## AlCuO2 (R-3m): finding the share of Al replaced by In that gives a target Debye temperature

This study searches for the share of Al replaced by In that brings the Debye temperature of AlCuO2 (R-3m) to 502.6 K, to within 10.0 K, using PET-OMAD-S calculations in UPET 0.3.1. Runs can be performed at 0, 33.3, 66.7 and 100 %, and at no settings in between.

A first calculation at 0 % returns 599.1 K. The opening run sat at one end of the available settings, and the value it produced was too high. The remaining candidates all lie on one side, so 33.3 % comes next. Its result is 496.4 K. Since this falls within the tolerance, the search is finished.